Finding the pressure at which Pt3Sn (Cu3Au type) reaches a target lattice parameter a

The question is at which pressure the lattice parameter a of Pt3Sn (Cu3Au type) reaches 3.9893 Å, within 0.0020 Å. This can be answered with calculations using r2SCAN in GPAW 26.7.0. Runs can be set up at 0, 2.5, 5 and 7.5 GPa, but not at any setting other than these.

At 0 GPa the result is 4.0320 Å. So far the result is too high, and because pressure usually shortens the lattice parameters, the search moves to 2.5 GPa. That run gives 4.0171 Å.

The linear estimate from the last two runs is about 7.2 GPa. The nearest setting I can use is 7.5 GPa, and it gives 3.9899 Å. That falls within the tolerance around the target, which ends the search.

For reference, the table below lists every run from above in the order they were run.

```
pressure (GPa)   a (Å)
0               4.0320
2.5             4.0171
7.5             3.9899
```